Which biaxial strain in the (0001) plane gives Ba2Mn2Sb2O (P6_3/mmc) a density of 5.795 g/cm³, within 0.010 g/cm³? Runs with PBEsol in VASP 6.6.1 settle the question. Calculations are available only at the following settings: -1, 0, +1 and +2 %.

The first run, at 0 %, gives 5.826 g/cm³. It is known that stretching a crystal usually lowers its density. As the value is too high, the search moves to +2 % and obtains 5.692 g/cm³. The target lies between the results at 0 % and +2 %, so the next run is at +1 %. It gives 5.758 g/cm³. Neither 0 % nor +1 % gives a result within the tolerance, although the target of 5.795 g/cm³ lies between their results and no setting exists between them. The closer of the two is 0 %, with 5.826 g/cm³. Linear interpolation puts the target near +0.5 %.

The following table gives every run in order of execution.

\begin{tabular}{lr}
\hline
strain (\%) & density (g/cm³) \\
\hline
0 & 5.826 \\
2 & 5.692 \\
1 & 5.758 \\
\hline
\end{tabular}